The task is to find the biaxial strain in the (001) plane at which Cd2Hg2Te2SeS (Pmm2) has a volume per atom of 29.785 Å³, within 0.020 Å³, using LDA in CP2K. Calculations are available only at the following settings: -1, -0.5, 0, +0.5 and +1 %.

The run at -1 % comes first and gives 29.627 Å³. The result is too low, and because stretching a crystal usually gives it more volume, the next setting is 0 %. It yields 29.798 Å³. The target of 29.785 Å³ is thus met within the tolerance, and the search stops here. Between the runs, an interpolated value of exactly 29.785 Å³ lies at about -0.076 %.